### Screening crystals that contain nickel for a target formation energy

Calculations with PBE in VASP 6.6.1, one candidate at a time, look for a formation energy of -0.68 eV/atom within 0.02 eV/atom among 11 crystals that contain nickel. The mean nearest-neighbour distance of the candidates, from earlier calculations:

| candidate | structure | mean nearest-neighbour distance (Å) |
|---|---|---|
| Ni6Sn2P | P-62m | 2.3436 |
| CoNiSi2 | Pmm2 | 2.3556 |
| NiOs3Sb3As5 | Pm | 2.5138 |
| Fe4Ni3Pt | C2/m | 2.5081 |
| ZrNi | Cmcm | 2.6542 |
| FeCoNi5Pt | P4/mmm | 2.5119 |
| Ni3PtGe4 | Pm | 2.3961 |
| Ni3Ag3Sn2 | P-4m2 | 2.7094 |
| Al7Ni2Cu3Ru2 | P4mm | 2.5532 |
| Y2MnNiO6 | P-6m2 | 1.9739 |
| Ni8BiSbAs6 | Fmm2 | 2.4549 |

Previous results for crystals that contain nickel mostly pair a larger mean nearest-neighbour distance with a higher formation energy, and candidates are chosen accordingly.

1. The first candidate, NiOs3Sb3As5, gives -0.10 eV/atom.
2. The result is too high, which points to a smaller mean nearest-neighbour distance. The next candidate is therefore Ni6Sn2P, with a mean nearest-neighbour distance of 2.3436 Å, and it gives -0.29 eV/atom.
3. The last two results, joined linearly, point to a mean nearest-neighbour distance of about 1.9942 Å. Of those left, Y2MnNiO6 is closest (1.9739 Å). Result -2.42 eV/atom.

The results and the search rule point to a mean nearest-neighbour distance between 1.9739 Å and 2.3436 Å. No untried candidate falls inside that range, so the search stops here. The closest was Ni6Sn2P, at -0.29 eV/atom.